## Step by step: choosing the biaxial strain in the (001) plane for a wanted mean nearest-neighbour distance in Sn (I4_1/amd)

The task was to find the biaxial strain in the (001) plane that brought the mean nearest-neighbour distance of Sn (I4_1/amd) to 3.0489 Å, within 0.0050 Å. Each run was a PBEsol calculation done in VASP. We restricted ourselves to -2, -1, 0, +1 and +2 %, because no calculations could be carried out at any other setting.

The first run, at 0 %, gave 3.0197 Å. At this point the value was too low. We knew that stretching a crystal usually moves its atoms apart, so we chose +2 % as the next setting, on the side that this pointed to. It gave 3.0735 Å. A straight line through the last two runs reached the target at about +1.1 %. The nearest setting available was +1 %, which gave 3.0465 Å. That was close enough, and the search ended here.